Calculations with PET-MAD-S 1.6+D3(BJ) in UPET 0.3.1 were run to find the pressure that brings the lattice parameter c of Na8Ti3SnO12 (C2) to 10.7041 Å, within 0.0200 Å. At present, runs can be set up at 0, 2, 4 and 8 GPa only.

A first run at 0 GPa results in 10.8070 Å. So far the value is too high. Since pressure usually shortens the lattice parameters, the next setting lies on the side that corrects this, and 2 GPa gives 10.7179 Å. This lies within the tolerance, and the search ends here.